Which share of Te replaced by Se gives BiSbTe3 (single layer) an electron affinity of 4.51 eV, to a tolerance of 0.05 eV? Runs with PBEsol in VASP 6.6.1 settle the question. Runs can be performed only at 0, 33.3, 50 and 83.3 %.

A first run at 83.3 % gives 4.98 eV. At the extreme setting used first, the value was too high. This leaves only the settings on one side to be tried. The run at 50 % gives 4.86 eV. Since the last step helped but fell short, the setting is taken further, to 0 %, where the result is 4.39 eV. Since the results at 0 % and 50 % bracket the target, 33.3 %, which lies between the two, is tried next and gives 4.65 eV. Between the adjacent settings 0 % and 33.3 % the result passes through the target of 4.51 eV, but neither value is within the tolerance. The best available is 0 %, at 4.39 eV. By linear interpolation the target would be reached at about 15 %.